**Finding the biaxial strain in the (001) plane that gives SiO2 (I-42d) the wanted volume per atom**

The question addressed here is at which biaxial strain in the (001) plane the volume per atom of SiO2 (I-42d) reaches 14.880 Å³, within 0.070 Å³, and calculations with GPAW 26.7.0 at the r2SCAN level are used to answer it. Because runs can be performed only at -3, -1.5, 0, +1.5 and +3 %, the discussion that follows is confined to these settings.

The search begins at +1.5 %, where the result is 15.242 Å³. The result so far was too high, and since stretching a crystal usually gives it more volume, the next run used 0 %, which gave 14.880 Å³. The result is therefore close enough to the target, and the search concluded after two runs.